A target band gap among crystals of space group I-4m2 that contain sulfur

A band gap of 3.75 eV, within 0.05 eV, is wanted from one of 11 crystals of space group I-4m2 that contain sulfur. Calculations with HSE06@PBE in GPAW test the candidates one after another. All crystal structures had been relaxed with r2SCAN before these calculations.

As a guide, here is the known mean atomic mass of every candidate.

| candidate | mean atomic mass (u) |
|---|---|
| Cd3Se2S | 87.87 |
| Zn3SeS2 | 56.54 |
| Mg3Se2S | 43.82 |
| ZrHfS4 | 66.33 |
| Zn2CdSeS2 | 64.38 |
| Zn3Se2S | 64.36 |
| ZnCd2SeS2 | 72.22 |
| HfSnS4 | 70.91 |
| ZnCd2S3 | 64.40 |
| ZrSnS4 | 56.36 |
| ZnCd2Se2S | 80.03 |

Earlier results on crystals of space group I-4m2 that contain sulfur show mean atomic mass and band gap moving in opposite directions in most cases. So a higher mean atomic mass points to a smaller band gap.

The first calculation, for ZrHfS4, gives a band gap of 1.44 eV. The result falls short of the target, so a lower mean atomic mass is needed. ZrSnS4 has 56.36 u and gives 1.72 eV. That is too low. So we take a crystal with a lower mean atomic mass: Mg3Se2S, at 43.82 u. It gives 3.73 eV. The target was 3.75 eV, and this crystal meets it. We stop after three runs.